### A search over single layers for a given ionisation energy

Which of 12 single layers has an ionisation energy of 6.007 eV, within 0.090 eV? The ionisation energy is calculated for one candidate at a time, with r2SCAN in GPAW. The geometries entering these calculations come from an earlier relaxation with rev-vdW-DF2. The band gap of each candidate is known from earlier calculations and is listed in the following table.

```
candidate  band gap (eV)
LiAgReI6            1.01
WMoTe4              1.20
WS2                 2.02
BAs                 0.99
Ge2SeS              1.52
Ge2TeSe             0.65
Pb2TeSe             1.14
Ge2PBr              1.44
WMoTe2Se2           1.38
WO2                 1.54
BN                  5.25
CoCl2               1.44
```

In earlier results for single layers, the band gap and the ionisation energy mostly rise together: a larger band gap goes with a higher ionisation energy. This is used to select the next candidate.

The calculation for WS2, the first candidate, yields 5.910 eV.

The value is below the target, which points to a larger band gap. Accordingly, BN (band gap 5.25 eV) is calculated and gives 6.059 eV.

Since this is within the tolerance, this crystal is the one that was looked for.